The mean nearest-neighbour distance of crystals that contain tantalum and the choice of a suitable crystal

From 14 crystals that contain tantalum, a crystal is to be identified whose mean nearest-neighbour distance is 2.1005 Å, within 0.0200 Å. The mean nearest-neighbour distance is obtained one candidate at a time from rev-vdW-DF2 calculations in CP2K 2026.2. Already known for all candidates is the mean atomic mass, listed in the table below.

| candidate | structure | mean atomic mass (u) |
|---|---|---|
| TaWN2 | Pmm2 | 98 |
| Ti3Ta3Al2C4 | P-3m1 | 66 |
| Ta2Si4Ge3C3 | P3m1 | 61 |
| TaMoCN | Cm | 76 |
| BaTaO3 | cubic perovskite | 73 |
| TaPtSe4 | P2/m | 115 |
| Ta5Pt3Si8 | Pm | 107 |
| TiTaVGe3 | Imm2 | 83 |
| TaCr2WP4 | Amm2 | 74 |
| Ta2WMo3C3N3 | P31m | 76 |
| TaPtSnS6 | P3m1 | 76 |
| TaNb4CN4 | Amm2 | 62 |
| TaPtSe2S2 | C2/m | 100 |
| TaVO5 | I4mm | 45 |

Earlier results for crystals that contain tantalum show that those with a higher mean atomic mass mostly have a larger mean nearest-neighbour distance. This guides the choice of candidates.

1. The first candidate is TaMoCN, whose mean nearest-neighbour distance comes out as 2.1842 Å.
2. The result lies above the target. The next choice is therefore Ti3Ta3Al2C4, whose mean atomic mass of 66 u is lower. Its result is 2.2573 Å.
3. The result for Ti3Ta3Al2C4 moved away from the target, contrary to the rule of thumb. The mean atomic mass is therefore not all that determines the result. The search continues. To lower the result, the search moves to a lower mean atomic mass: TaVO5, with 45 u, gives 1.8061 Å.
4. The last two results suggest, by a linear estimate, a mean atomic mass of about 59 u. Ta2Si4Ge3C3 is closest among those left, at 61 u. It yields 2.1082 Å.

With 2.1082 Å, Ta2Si4Ge3C3 meets the target of 2.1005 Å. In total, four runs were needed.